The task is to find the biaxial strain in the (0001) plane at which Eu2TeSe (R-3m) has a Fermi velocity of 1.468 ×10⁵ m/s, to within 0.005 ×10⁵ m/s. The Fermi velocity is calculated with PBE in VASP 6.6.1. The available settings are -1.6, -0.8, 0, +0.8 and +1.6 %, and no other values can be run.

At 0 %, the first calculation gives 1.414 ×10⁵ m/s. The first result falls short of the target. A second point is needed to see the direction, so we calculate at −0.8 % and get 1.438 ×10⁵ m/s. The linear estimate from the last two runs is about −1.80 %. The closest setting we can use is −1.6 %, and there the result is 1.466 ×10⁵ m/s. No more runs are needed, since this result is within the tolerance of the target.